The pressure is varied until the calculated mean nearest-neighbour distance of CuPd (CsCl type) comes within 0.01 Å of 2.58 Å. All runs use HSE06 in the unnamed code. The setting can take only the values 0, 4, 8, 12 and 16 GPa, and no others are available for calculation.

Starting at 0 GPa, the calculation gives 2.60 Å. At this stage the result was too high. It is known that pressure usually brings the atoms closer together. Accordingly, the search moved to 8 GPa, where the calculated value was 2.56 Å.

Drawing a straight line through the two latest results gives about 4.0 GPa for the target. The run is made at 4 GPa, the nearest available setting, and yields 2.58 Å. This result lies within the tolerance, and the search ended.

The table below lists each run in the sequence in which it was performed.

\begin{tabular}{lr}
\hline
pressure (GPa) & mean nearest-neighbour distance (Å) \\
\hline
0 & 2.60 \\
8 & 2.56 \\
4 & 2.58 \\
\hline
\end{tabular}